Target lattice parameter b of Li4MgGeO4 (C2/m): scan over pressure

We searched for the pressure that brought the lattice parameter b of Li4MgGeO4 (C2/m) to 3.07 Å, within 0.01 Å, using PET-OMat-S calculations in UPET. The available settings were 0, 2.5, 5 and 7.5 GPa, and no runs were made at other values.

At 7.5 GPa, the first calculation gave 2.92 Å.
Because pressure usually shortens the lattice parameters, a value that was too low pointed towards 5 GPa. The run at 5 GPa gave 2.95 Å.
The result improved but still missed the target, so the search moved further, to 2.5 GPa, giving 3.01 Å.
From the last two runs, a linear estimate placed the target near 0.0 GPa. We used the closest available setting, 0 GPa, and obtained 3.06 Å.
With this result inside the tolerance, the search was complete after four runs.